## Finding a wanted band gap among films that contain gallium

Which of 11 films that contain gallium has a band gap of 1.4 eV, within 0.1 eV? The band gap is calculated one candidate at a time with PBEsol in VASP 6.6.1. The following table gives the mean nearest-neighbour distance of every candidate. The values come from earlier calculations.

| candidate | crystal structure | film | mean nearest-neighbour distance (Å) |
|---|---|---|---|
| Ga4In6As5P5(11-20) | – | 10 Å, Ga at the surface | 2.5992 |
| Al4GaAsP4(010) | Cm | 7.8 Å | 2.3449 |
| Al3Ga2As4P(100) | I-4m2 | 6.0 Å | 2.4183 |
| GaIn3P4(010) | Cm | 8.1 Å | 2.4295 |
| AlGaSbAs(11-20) | R3m | 4.2 Å | 2.4606 |
| CaGa(100) | Cmcm | 7.9 Å | 2.8255 |
| GaIn4As2P3(11-20) | R3m | 4.2 Å | 2.4628 |
| Al2Ga2P3Cl3(100) | C2 | 15.4 Å | 2.3491 |
| GaN(110) | zinc blende | 6.4 Å | 1.8842 |
| Ga2O3(100) | C2/m | 6.0 Å | 1.8661 |
| GaAs(110) | zinc blende | 6.0 Å | 2.4439 |

Earlier data on films that contain gallium show a trend. A larger mean nearest-neighbour distance mostly comes with a smaller band gap.

1. GaIn3P4(010) is calculated first. The band gap is 1.6 eV.
2. The value is above the target, so we pick a larger mean nearest-neighbour distance. AlGaSbAs(11-20) has 2.4606 Å and gives 1.4 eV.

This crystal is the one that was looked for.